We want to find, among 10 crystals that contain hydrogen, a crystal with a minimum direct gap of 4.64 eV, allowing 0.20 eV either way. The minimum direct gap is calculated one candidate after another with WC in FLEUR. The crystal structures used here had been relaxed beforehand with another method, PBE.

Before any calculation, the mean atomic mass of all candidates is known. It is listed below.

| candidate | mean atomic mass (u) |
|---|---|
| NaAlH4 (I4_1/a) | 9 |
| RbKH2 (P4/mmm) | 32 |
| SrGaGeH (P3m1) | 58 |
| KBH4 (F-43m) | 9 |
| Na2HCl (P4/mbm) | 21 |
| CaH2 (Pnma) | 14 |
| Tl2HCl (P4/mbm) | 111 |
| Ca2HN (P-3m1) | 24 |
| Rb2HCl (P4/mbm) | 52 |
| CaGaSnH (P3m1) | 57 |

Earlier results for crystals that contain hydrogen show that mean atomic mass and minimum direct gap mostly move in opposite directions, so that a higher mean atomic mass tends to go with a smaller value of minimum direct gap. We use this to guide the choice among the candidates.

Beginning with Ca2HN, we find 1.78 eV.

Since the result is too low, we choose NaAlH4, whose mean atomic mass of 9 u is lower. The calculation gives 4.60 eV.

We have therefore found the crystal we were looking for, after two runs in total.